Finding the right strain along [100] under uniaxial stress for a chosen volume per atom in Al3SbAs2 (Imm2)

The question here is which strain along [100] under uniaxial stress brings the volume per atom of Al3SbAs2 (Imm2) to 25.052 Å³, within 0.020 Å³. We answer it with PBEsol calculations in VASP. The choice is limited to the settings that can actually be calculated, namely 0, +0.8, +1.6 and +2.4 %.

The first run, at +1.6 %, gives 25.090 Å³.

With the current value too high, we can use a simple physical fact. Stretching a crystal usually gives it more volume. Following this, the search moves to +0.8 % and obtains 24.998 Å³.

No setting hits the target. The target of 25.052 Å³ lies between the results for +0.8 % and +1.6 %, two neighbouring settings, yet neither comes within the tolerance. The closest is +1.6 %, at 25.090 Å³. A straight line between the two results would reach the target at about +1.27 %.